Question: for which biaxial strain in the (111) plane is the band gap of SrS (rock salt) equal to 2.26 eV, within 0.01 eV? I settle it with calculations at the PBEsol level in Elk 10.4.9. For the calculations, I am limited to 0, +1.5, +3 and +4.5 %.

A first run at 0 % yields 2.29 eV. Starting from the extreme setting gave a value that is too high, so I move inward to +3 %. The result is 2.22 eV. A straight line through the last two runs reaches the target at about +1.3 %. The nearest available setting is +1.5 %, which gives 2.26 eV. This satisfies the tolerance, so no further run is needed.